Which of the 9 crystals of space group Pm has a density of states near the Fermi level of 0.30 states/eV per atom, to within 0.02 states/eV per atom? The density of states near the Fermi level is calculated for one candidate at a time with AM05 in VASP. The geometries used here were obtained from an earlier relaxation with PBE.

Below, the candidates are listed together with their mean atomic mass, which is known beforehand.

\begin{tabular}{lr}
\hline
candidate & mean atomic mass (u) \\
\hline
PtIrSiGe & 122 \\
TaNb3P4 & 73 \\
NiPd2PtGe4 & 95 \\
ZnCu3Se3S & 66 \\
MnCoTe2S2 & 72 \\
PdPtSiGe & 101 \\
CoPtSiGe & 89 \\
NiPtSiGe & 89 \\
TaNb3N4 & 64 \\
\hline
\end{tabular}

The search draws on a trend seen in earlier results for crystals of space group Pm, where a higher mean atomic mass mostly comes with a lower density of states near the Fermi level.

The calculation for PdPtSiGe, the first candidate, yields a density of states near the Fermi level of 0.26 states/eV per atom. The result lies below the target. We therefore move to a lower mean atomic mass and try NiPd2PtGe4 (95 u), which gives 0.32 states/eV per atom. This is the crystal the search was looking for, so it ends here.